Which of 8 crystals of three elements has a bulk modulus of 163.4 GPa, within 6.0 GPa? We calculate the bulk modulus with PET-OMAD-S in UPET, one candidate at a time. The following table collects the volume per atom of the candidates, as obtained in earlier calculations.

| candidate | volume per atom (Å³) |
|---|---|
| LiCuS (half-Heusler) | 13.65 |
| Zn3Cu3P4 (P-43m) | 16.15 |
| Y2InN3 (I4/mmm) | 13.79 |
| Ti3NbSi8 (Pmm2) | 14.08 |
| Hg4TeS3 (P-43m) | 27.53 |
| Nb4SeS3 (P-6m2) | 15.72 |
| WMoO4 (Cmmm) | 10.91 |
| WSiC2 (Cm) | 11.53 |

Earlier results for crystals of three elements show that those with a larger volume per atom mostly have a lower bulk modulus, and we use this to guide the choice.

The search begins with WSiC2, for which the bulk modulus is 226.2 GPa. The value is too high. Nb4SeS3, whose volume per atom is larger at 15.72 Å³, comes next and gives 164.3 GPa. This matches the target of 163.4 GPa within the tolerance, so this crystal is the one we were looking for, found after two runs.